Goal: a band gap of 1.978 eV, within 0.200 eV, among 10 crystals of space group Cmcm. One candidate per run, calculated with PBE0@PBE in GPAW. The structures were relaxed beforehand with PBEsol.

The mean atomic mass is available for all candidates beforehand:

| candidate | mean atomic mass (u) |
|---|---|
| MgGeO3 | 29.0 |
| BaZnSO | 62.7 |
| InI | 120.9 |
| MgSn2O5 | 42.7 |
| Li4SiO4 | 13.3 |
| CsNaCl2 | 56.7 |
| Ag2S | 82.6 |
| AgBiSCl2 | 84.0 |
| Zr3N2O3 | 43.7 |
| CsKCl2 | 60.7 |

Earlier results for crystals of space group Cmcm indicate that those with a higher mean atomic mass mostly have a smaller band gap, and the search uses this. Starting with MgSn2O5, the result is 4.269 eV. This is too high, so the next candidate has a higher mean atomic mass: Ag2S, with 82.6 u. It gives 2.851 eV. Next, with a higher mean atomic mass: AgBiSCl2 (84.0 u), giving 2.904 eV. The step to AgBiSCl2 led away from the target, which shows that mean atomic mass is only a rough guide. The search proceeds. To lower the result, InI is tried, with a higher mean atomic mass of 120.9 u. It gives 1.880 eV. This crystal is the match, found after four runs.